The task is to find, among 13 point defects in crystals that contain nitrogen, one whose change in volume per atom is 4.70 % within 0.20 %. The change in volume per atom comes from PET-MAD-S 1.6 calculations in UPET, run for one candidate at a time.

The table lists the distance to the site's neighbours for each candidate, as obtained in earlier calculations.

```
candidate	crystal structure	defect	mean distance to neighbours (Å)
Zr2HfCN2	P-3m1	P-doped, cell of 24 atoms	2.444
Sc2Al3GaN6	Amm2	C-doped, cell of 24 atoms	2.122
YSc2In2N5	R3m	Ti-doped, cell of 40 atoms	2.200
Ga2PN	P3m1	S-doped, cell of 36 atoms	2.345
Zr2HfTiN4	P2/m	25% W, +1.2% biaxial strain in the (001) plane	2.263
Hf2Ti3C2N3	R3m	11.1% Cl	2.469
ZrHf3N4	Pm-3m	Sn-doped, cell of 32 atoms	2.219
ZrTiRuN3	P3m1	16.7% S	2.556
AlGa5P3N3	P3m1	C-doped, cell of 36 atoms	2.051
Hf5C2N3	R-3m	16.7% Si	2.469
Zr2Hf2TiN5	R-3m	16.7% Ta	2.249
TaMoCN	R3m	Ge-doped, cell of 28 atoms	2.495
AlMo3C2N2	P-3m1	12.5% O	2.182
```

Earlier results for point defects in crystals that contain nitrogen show that those with a larger distance to the site's neighbours mostly have a larger change in volume per atom. That guides the choice of the next candidate.

The search begins with Hf2Ti3C2N3 with 11.1% Cl, which gives 3.92 %. The result is below the target, so I moved to a crystal with a larger distance to the site's neighbours, namely Ge-doped TaMoCN at 2.495 Å. It gives 4.66 %. That matches the target within the tolerance, so the search stops with this crystal.